It is to be determined at which share of As replaced by P the volume per atom of BAs (wurtzite) reaches 13.094 Å³, within 0.050 Å³. This is answered by calculations with GFN1-xTB in tblite 0.8.0. Runs are possible at the following settings only: 0, 25, 50, 75 and 100 %.

Starting at 100 %, the first result is 11.983 Å³.

Because the first run was placed at the end of the available range and its value was too low, the search is restricted to the settings on one side. The next run uses 50 %, and 12.531 Å³ is obtained.

Moving on in the same direction, a run at 0 % is made, giving 13.066 Å³.

This result is accepted as within the tolerance, and the search is concluded.